Which crystal has an effective hole mass of 0.399 mₑ, within 0.010 mₑ? There are 8 crystals that contain magnesium to choose from. We calculate the effective hole mass for one at a time, with MS1 in VASP 6.6.1.

Start with what is known. Earlier calculations give the following band gaps for the candidates.

| candidate | band gap (eV) |
|---|---|
| MgGa2Te2Se2 (C2) | 1.837 |
| MgGa2Te4 (I-4) | 1.824 |
| MgCdS2 (P3m1) | 2.520 |
| MgGa2TeSe3 (P1) | 2.084 |
| MgGa2Te3Se (P1) | 1.876 |
| MgGa2Se4 (I-4) | 2.420 |
| MgZn3Se4 (P3m1) | 1.928 |
| MgGeN2 (I-42d) | 3.071 |

To choose, we look at earlier results for crystals that contain magnesium. There, a larger effective hole mass mostly goes with a larger band gap.

The first candidate is MgGa2Se4. Its effective hole mass comes out as 0.912 mₑ.

The result lies above the target. So we turn to MgGa2Te4, which has a smaller band gap of 1.824 eV. Its value is 0.339 mₑ.

Draw a straight line through the last two points. It meets the target near a band gap of 1.886 eV. The closest remaining candidate is MgGa2Te3Se (1.876 eV). The result is 0.401 mₑ.

This matches the target of 0.399 mₑ, so this crystal is the answer.